Finding a suitable minimum direct gap among crystals of space group R-3

Using HSE06@PBE in GPAW, we calculate the minimum direct gap of 15 crystals of space group R-3 one at a time until one reaches 5.064 eV, within 0.200 eV. The geometries were taken from an earlier relaxation with PBEsol.

The table below lists the mean atomic mass of each candidate, which is already known.

```
candidate   mean atomic mass (u)
Al2O3                       20.4
LaZn2SbO6                   48.7
Li8PtO6                     23.1
CdPdF6                      41.6
SrSnO3                      50.9
GaBiO3                      65.3
Ba2TaBiO6                   76.1
Y2TeO6                      44.6
HfAg2MoO6                   58.6
Li8PbO6                     23.9
Li8GeO6                     14.9
Al6TeO12                    25.3
Li8SnO6                     18.0
LiNbF6                      26.7
Li16Ta2N8O                  22.3
```

Earlier results for crystals of space group R-3 show that those with a higher mean atomic mass mostly have a smaller minimum direct gap. This trend guides the choice among the candidates.

The first candidate is Li8SnO6, and its minimum direct gap comes out as 5.821 eV. Being above the target, this result leads us to LiNbF6, which has a higher mean atomic mass of 26.7 u. The calculation returns 8.101 eV. Against the guiding tendency, LiNbF6 ends up further from the target, a reminder that the mean atomic mass is not all that counts. We carry on. As the value is too high, the next candidate should have a higher mean atomic mass. For GaBiO3, with 65.3 u, the calculation gives 4.233 eV. Fitting a straight line to the last two results places the target at a mean atomic mass of about 57.0 u. Among those left, HfAg2MoO6 with 58.6 u comes closest, and the calculation returns 2.836 eV. The result for HfAg2MoO6 moved away from the target, against the rule of thumb, so the mean atomic mass is evidently not all that matters. The search continues. Being below the target, this result leads us to Y2TeO6, which has a lower mean atomic mass of 44.6 u. The calculation returns 4.999 eV. Since this result falls within the tolerance, this is the crystal that was sought, found after five runs.